**Finding the pressure at which ZrPb3O5 (I4/mcm) reached a chosen lattice parameter c**

We searched for the pressure at which ZrPb3O5 (I4/mcm) had a lattice parameter c of 11.997 Å, allowing a deviation of 0.004 Å. All runs used PBEsol in GPAW. We restricted ourselves to 0, 1.5, 3 and 6 GPa, because no calculations could be carried out at any other setting.

The first run, at 0 GPa, gave 12.007 Å. At this point the value was too high. We knew that pressure usually shortens the lattice parameters, so we chose 1.5 GPa as the next setting, on the side that this pointed to. It gave 11.996 Å. That result fell within the tolerance of the target, and we ended the search after two runs. An interpolation between the runs put the exact value of 11.997 Å at about 1.36 GPa.